### Screening films with (001) faces that contain antimony by surface energy

We search 11 films with (001) faces that contain antimony for a surface energy of 0.73 J/m², allowing 0.03 J/m². One candidate at a time is calculated with PET-OMat-S in UPET.

The mean nearest-neighbour distance of every candidate is already known from earlier calculations. The table lists these values.

| candidate | crystal structure | film | mean nearest-neighbour distance (Å) |
|---|---|---|---|
| FeSbTe(001) | P2_1/c | 17.6 Å | 2.5043 |
| ErSb(001) | rock salt | 6.2 Å | 3.0638 |
| CoSb2(001) | P2_1/c | 11.7 Å | 2.4962 |
| Ru2Sb2TeS(001) | P2_1 | 6.0 Å | 2.4257 |
| SrLiSbS3(001) | P2_1/c | 12.1 Å | 2.5379 |
| Ni3Sb4(001) | C2/m | 10.4 Å | 2.5758 |
| OsSbSe(001) | P2_1/c | 11.8 Å | 2.4913 |
| YSb(001) | rock salt | 12.2 Å | 3.0648 |
| PdBiSb(001) | P-1 | 19.0 Å | 2.7921 |
| ScSb(001) | rock salt | 14.7 Å | 2.9076 |
| Co2SbAsS2(001) | P2_1 | 5.7 Å | 2.2626 |

Earlier results for films with (001) faces that contain antimony show that those with a larger mean nearest-neighbour distance mostly have a lower surface energy. This guides the choice of the next candidate. For the first candidate, ScSb(001), the result is 0.51 J/m². Below the target: the next choice is PdBiSb(001), with a smaller mean nearest-neighbour distance of 2.7921 Å, giving 0.26 J/m². The result for PdBiSb(001) moved away from the target, against the rule of thumb. So the mean nearest-neighbour distance is not all that counts, and the search goes on. To bring the value up, Ru2Sb2TeS(001) is next, as its mean nearest-neighbour distance is smaller (2.4257 Å). The result is 1.34 J/m². Joining the last two results by a straight line gives a mean nearest-neighbour distance of about 2.6326 Å. Among those left, Ni3Sb4(001), at 2.5758 Å, is nearest. Its result is 0.29 J/m². From a straight line through the two latest results, the target lies at a mean nearest-neighbour distance of roughly 2.5129 Å. We take FeSbTe(001), with 2.5043 Å, and obtain 0.70 J/m². That meets the tolerance. The search ends here after five runs.